Out of 11 crystals of space group P4mm that contain copper, we look for one with a maximum zone-centre phonon frequency without LO shift of 292.25 cm⁻¹, within 3.00 cm⁻¹, and compute the maximum zone-centre phonon frequency without LO shift one candidate at a time with EAM in LAMMPS. From earlier calculations we already have the bulk modulus of each candidate, and we put them in a table.

```
candidate   bulk modulus (GPa)
NiCu2Ag                  112.9
Co2Cu4PdPt               135.0
Co2Ni3Cu3                148.6
Fe2Co3Cu3                135.9
Co3NiCu5Pt               152.2
Cu3Ag3Au2                125.9
Co3Cu3Pt2                173.8
CoNi2Cu                  163.5
Ti7Al4Cu3                 82.7
CoCu2Ag3                 118.6
ZrTaCu2                  133.8
```

For crystals of space group P4mm that contain copper, earlier results tell us something useful: when the bulk modulus is higher, the maximum zone-centre phonon frequency without LO shift is mostly higher too. So we let the bulk modulus steer the search.

We start with Co2Cu4PdPt, and its maximum zone-centre phonon frequency without LO shift comes out at 270.51 cm⁻¹.

That lands too low. We choose Co2Ni3Cu3, which has a higher bulk modulus of 148.6 GPa, and get 309.79 cm⁻¹.

A straight line through the last two results puts the target at a bulk modulus of about 142.5 GPa. Of the crystals left, Fe2Co3Cu3 comes nearest, at 135.9 GPa, and gives 294.28 cm⁻¹.

So this is the crystal we are looking for, and we stop after three runs.